Identification of a crystal with a given electronic permittivity among crystals that contain chlorine

The search concerned 10 crystals that contain chlorine. An electronic permittivity of 3.05, with a tolerance of 0.09, was to be found, and the candidates were calculated one at a time at the PBE+D3(BJ) level with VASP. The table below gives the band gap of each candidate, as obtained in earlier calculations.

| candidate | band gap (eV) |
|---|---|
| LiS2ClO2 (Imm2) | 1.93 |
| MgCl2 (Pmma) | 4.36 |
| Be2Br3Cl (Cm) | 5.51 |
| LuScCl2O2 (P4mm) | 3.99 |
| LiBiBr2Cl2 (Cmmm) | 2.63 |
| BaCl2 (fluorite) | 5.55 |
| AgCl (rock salt) | 0.90 |
| GaSbI3Cl3 (P3) | 1.71 |
| Mg2Br3Cl (P2/m) | 4.60 |
| AuCl (P4_2/ncm) | 1.86 |

Among crystals that contain chlorine, a larger band gap has mostly been found together with a lower electronic permittivity in earlier results. The choice of the next candidate is guided by this.

The search was started with BaCl2. Its electronic permittivity was found to be 2.95. Since the last result was too low, a candidate with a smaller band gap was taken. For Be2Br3Cl (5.51 eV), 2.99 was obtained. This crystal is therefore the one that was sought, and the search is ended.